**Searching crystals of space group C2/m that contain oxygen for a target minimum direct gap**

We ask which of 15 crystals of space group C2/m that contain oxygen has a minimum direct gap of 1.088 eV, within 0.100 eV. We compute the minimum direct gap for one candidate at a time with PBEsol in VASP 6.6.1. The table gives the formation energy of the candidates, taken from earlier calculations.

| candidate | formation energy (eV/atom) |
|---|---|
| Lu2ScAlO6 | -3.44 |
| SiGe2SnO8 | -1.99 |
| LiBiO3 | -1.26 |
| LiZr2SbO6 | -2.64 |
| SnCO4 | -1.13 |
| Ta2CdO6 | -2.53 |
| VZn2AsO7 | -1.73 |
| Na2AlCoO4 | -2.01 |
| NaAgO2 | -0.75 |
| ZnGeO3 | -1.62 |
| Sr2PtSeO6 | -1.65 |
| Mg2CdHg3O6 | -1.30 |
| TaGaO4 | -2.52 |
| La4AlCuO8 | -3.03 |
| LaTaO4 | -3.22 |

Earlier results for crystals of space group C2/m that contain oxygen show that a higher formation energy mostly goes with a smaller minimum direct gap. This trend guides the choice of candidates.

Our first candidate, Lu2ScAlO6, yields 3.813 eV. This exceeds the target. The next candidate has a higher formation energy. We choose Sr2PtSeO6, with -1.65 eV/atom, which yields 2.194 eV. Since the value is above the target, we try NaAgO2, with a higher formation energy of -0.75 eV/atom. This gives 1.045 eV. The target, 1.088 eV, is thus met by this crystal. In total the search took three runs.